## Search over strain along [110] under uniaxial stress for a target density in ZrTi2N3 (I4/mmm)

Calculations with PET-OMAD-S in UPET determine at which strain along [110] under uniaxial stress the density of ZrTi2N3 (I4/mmm) comes to 6.25 g/cm³ within 0.01 g/cm³. The available settings are limited to -2.25, -1.5, -0.75 and 0 %.

A first run at 0 % gives a value of 6.18 g/cm³. The current value is too low. Since stretching a crystal usually lowers its density, the next run uses -1.5 % and gives 6.24 g/cm³. This lies within the tolerance of the target, and the search ends here.